Identification of a crystal with a given elastic constant C12 among crystals that contain scandium

For 9 crystals that contain scandium, the elastic constant C12 is not yet known. The crystal that reaches 122 GPa, within 4 GPa, is located by calculating the candidates successively with r2SCAN in the unnamed code.

Previous calculations have established the formation energy of all candidates. The values are collected in the table that follows.

| candidate | structure | formation energy (eV/atom) |
|---|---|---|
| LiSc2Co | Heusler | −0.0840 |
| ScRu | CsCl type | −0.5812 |
| YScN2 | P4/mmm | −1.9913 |
| Sc3GaN4 | P4/mmm | −1.6466 |
| ScAlO3 | R3c | −3.5381 |
| Sc4Al3Ru | Im-3m | −0.5547 |
| ScAuSn | half-Heusler | −0.8662 |
| Sc2AlInO6 | R3 | −3.1498 |
| ScZn4InO7 | P6_3/mmc | −2.0434 |

Within crystals that contain scandium, earlier calculations show that a lower elastic constant C12 mostly accompanies a higher formation energy. Candidates are chosen with this in mind.

Sc3GaN4 is calculated first and gives 66 GPa. Since the value is too low, Sc2AlInO6 is calculated next, its formation energy (−3.1498 eV/atom) being lower. The result is 168 GPa. This is too high, so a crystal with a higher formation energy is taken next: YScN2, whose formation energy is −1.9913 eV/atom. It gives 84 GPa. A lower formation energy is called for, as the last value was too low. For ScZn4InO7, with a formation energy of −2.0434 eV/atom, the calculation gives 147 GPa. The search is concluded with a negative result. According to the results so far and the rule applied, the formation energy of the sought crystal ought to lie in the interval from −2.0434 eV/atom to −1.9913 eV/atom. Every untried candidate lies outside it. The closest value recorded is 147 GPa, for ScZn4InO7.